Calculations with GFN1-xTB in tblite are used to find a pressure for Ge3C2 (Imm2). At that setting, the mean nearest-neighbour distance should equal 2.0100 Å within 0.0020 Å. The choice of setting is limited. A run can be made at 0, 4, 8 and 16 GPa only.

The search starts at 0 GPa, which gives 2.0468 Å. The current value is too high. We recall that pressure usually brings the atoms closer together. This points to 4 GPa as the next setting, and the calculation gives 2.0361 Å. A straight line through the two latest results suggests about 13.8 GPa. Since 16 GPa is the nearest setting, we run there. It gives 2.0090 Å. The run at 16 GPa gives 2.0090 Å, which meets the target of 2.0100 Å. This required three runs.